The goal is a minimum direct gap of 3.7 eV, with a tolerance of 0.2 eV, among 10 crystals that contain fluorine. We work through them one by one with r2SCAN calculations in the unnamed plane-wave code. We can start from what earlier calculations tell us, namely the formation energy of each candidate:

| candidate | structure | formation energy (eV/atom) |
|---|---|---|
| NbGaF6 | R-3 | -2.9287 |
| Sr2NF | Fd-3m | -2.0746 |
| MgHfF6 | R-3 | -3.9954 |
| Sr2Li2SeSF2 | P4mm | -2.7600 |
| MgTiF6 | R-3 | -3.7651 |
| MgZrF6 | R-3 | -3.9709 |
| Cs2GeF6 | Fm-3m | -3.0187 |
| BaInBO3F2 | P-62c | -2.9326 |
| RbZnF3 | cubic perovskite | -2.8174 |
| Cd3Br4F2 | I4/mmm | -1.4519 |

Earlier results for crystals that contain fluorine show that those with a higher formation energy mostly have a smaller minimum direct gap. That gives us a way to choose the next candidate.

The first candidate is Cd3Br4F2, which gives 2.6 eV. We're under the target, so the next candidate should have a lower formation energy. Sr2NF has -2.0746 eV/atom, and it comes out at 1.8 eV. The rule of thumb doesn't hold for Sr2NF: the result got further from the target, so other things matter besides the formation energy. We're under the target, so the next candidate should have a lower formation energy. RbZnF3 has -2.8174 eV/atom, and it comes out at 6.2 eV. Too high. We go to a higher formation energy and take Sr2Li2SeSF2, whose formation energy is -2.7600 eV/atom. That gives 3.9 eV. Since the result is within the tolerance of the target value, this is the crystal we wanted.